For NbFeSb (half-Heusler), the strain along [001] under uniaxial stress is sought at which the minimum direct gap comes to 1.185 eV, with a tolerance of 0.010 eV. Each run is a WC calculation in Quantum ESPRESSO. Before these calculations, all structures were relaxed with PBEsol. Calculations are available only at 0, +1.5, +3 and +4.5 %.

Beginning at 0 %, the calculation returns 1.219 eV. A value that is too high at the extreme setting of the range leaves only one direction open. The search continued with +3 % and obtained 1.104 eV.

A straight line through the last two runs reaches the target at about +0.9 %. The nearest available setting is +1.5 %, which gives 1.162 eV. Between 0 % and +1.5 % no further setting is available, and neither of their results lies within the tolerance of the target value. The target, 1.185 eV, would be reached at about +0.9 % on a straight line between them. The closest result is that of +1.5 %, 1.162 eV.